Here the aim is to find, among 13 crystals of space group Cmc2_1, one with a volume per atom of 9.194 Å³, within 0.900 Å³. The calculations use PBEsol in VASP 6.6.1 and cover one candidate at a time.

The following table gives the mean atomic mass of every candidate. This property is known in advance.

| candidate | mean atomic mass (u) |
|---|---|
| Zn2CdS3 | 57 |
| CsRbSe3 | 91 |
| CsRbS3 | 63 |
| In3Sb2As | 110 |
| Al3As2P | 44 |
| Zn2CdSe3 | 80 |
| Ag5PS4 | 70 |
| NiPt3Si4 | 95 |
| Ca2YInSe5 | 75 |
| LiSi2N3 | 18 |
| MgCd2TeSe2 | 89 |
| CoO | 37 |
| Zn2CdTe3 | 104 |

Earlier results for crystals of space group Cmc2_1 show that those with a higher mean atomic mass mostly have a larger volume per atom. This guides the choice.

The first candidate is CsRbS3. Its volume per atom comes out as 30.970 Å³. This is too high. So the next candidate should have a lower mean atomic mass. It is LiSi2N3, with a mean atomic mass of 18 u. It gives 9.733 Å³. This crystal fits. Two runs were made in all.